Picking out a crystal of wanted net spin moment per atom from crystals that contain copper

We search 13 crystals that contain copper for one with a net spin moment per atom of 0.30 μB, within 0.07 μB, computing candidates one by one with PBE in VASP. From earlier calculations, the mean nearest-neighbour distance of every candidate is already known:

```
candidate     structure  mean nearest-neighbour distance (Å)
CuRh          CsCl type                                 2.58
FeCu           I4_1/amd                                 2.54
Mg2Zn2CdCuO6         Cm                                 2.00
Mn5CuSe6            R-3                                 2.65
NdCuO2             R-3m                                 1.96
Mn2CuAuAs2        P-4m2                                 2.57
Al3In2CuO8           Cm                                 1.90
AlCoCu2             R3m                                 2.52
CoCuRu             I4mm                                 2.50
CoCu2Ag          P4/mmm                                 2.56
GdGa2Cu            Cmmm                                 2.61
GaInCuO4            R3m                                 2.00
Cu3RhN            Pm-3m                                 2.09
```

For crystals that contain copper, earlier results mostly pair a larger mean nearest-neighbour distance with a larger net spin moment per atom. Candidates are picked with this in mind.

1. We start with Mg2Zn2CdCuO6, which gives 0.08 μB.
2. With the result too low, we turn to Cu3RhN, which has a larger mean nearest-neighbour distance (2.09 Å). Result: 0.08 μB.
3. Too low. Moving to a larger mean nearest-neighbour distance, we try CoCuRu (2.50 Å) and get 0.17 μB.
4. Below target, so we choose a larger mean nearest-neighbour distance. Mn2CuAuAs2 (2.57 Å) gives 1.14 μB.
5. A linear estimate based on the last two results gives a mean nearest-neighbour distance of about 2.51 Å. Of the remaining crystals, AlCoCu2 is closest at 2.52 Å, and its result is 0.28 μB.

This crystal is the one sought, so the search ends after five runs.